For Ga2Pt (antifluorite), the goal is a Fermi velocity of 11.27 ×10⁵ m/s within 0.01 ×10⁵ m/s, and r2SCAN calculations in the unnamed code are used to find the shear strain between [110] and [001] that achieves it. Only the settings 0, +1.12, +2.25 and +3.38 % were available for the calculations, and any answer must be drawn from them.

A first calculation at 0 % gives 11.34 ×10⁵ m/s. With the first run at a limit of the range and its value too high, the search could move in one direction only. It turned next to +2.25 %, and the result was 11.17 ×10⁵ m/s.

The straight line through the two latest points crosses the target at about +0.9 %, and the nearest available setting, +1.12 %, yields 11.27 ×10⁵ m/s. This lies within the tolerance, so the search ends here.